Locating the target maximum zone-centre phonon frequency without LO shift in a screen of crystals of space group Pmm2

Which of 11 crystals of space group Pmm2 has a maximum zone-centre phonon frequency without LO shift of 572.13 cm⁻¹, within 20.00 cm⁻¹? We calculate the maximum zone-centre phonon frequency without LO shift for one candidate at a time, with PET-OMat-S in UPET 0.3.1.

The mean nearest-neighbour distance of each candidate is known from earlier calculations:

| candidate | mean nearest-neighbour distance (Å) |
|---|---|
| BePbSeS | 2.38 |
| NaScBi2As2 | 2.90 |
| TiTa2NbN4 | 2.21 |
| Fe2Co2Ni3Pd | 2.50 |
| NiAg5Sn2 | 2.83 |
| Cu3SbP | 2.40 |
| NiMoSiGe | 2.55 |
| BaNiTeS | 2.65 |
| Zn3Pt3Bi2 | 2.67 |
| AlC2N | 1.67 |
| Hf5Ta3Si8 | 2.66 |

The choice is guided by earlier results for crystals of space group Pmm2: there, a larger mean nearest-neighbour distance mostly means a lower maximum zone-centre phonon frequency without LO shift.

The first candidate is Fe2Co2Ni3Pd, with a maximum zone-centre phonon frequency without LO shift of 267.20 cm⁻¹.

Below target. The next candidate, TiTa2NbN4, has a smaller mean nearest-neighbour distance of 2.21 Å and gives 631.02 cm⁻¹.

A straight line through the last two results puts the target at a mean nearest-neighbour distance of about 2.26 Å. Of the remaining candidates, BePbSeS comes nearest (2.38 Å) and gives 467.04 cm⁻¹.

With all three runs done, the search has not reached its target of 572.13 cm⁻¹. The mean nearest-neighbour distance sought should fall between 2.21 Å and 2.38 Å, as the results and the search rule indicate, but the untried candidates all lie outside that range. The closest value, 631.02 cm⁻¹, belongs to TiTa2NbN4.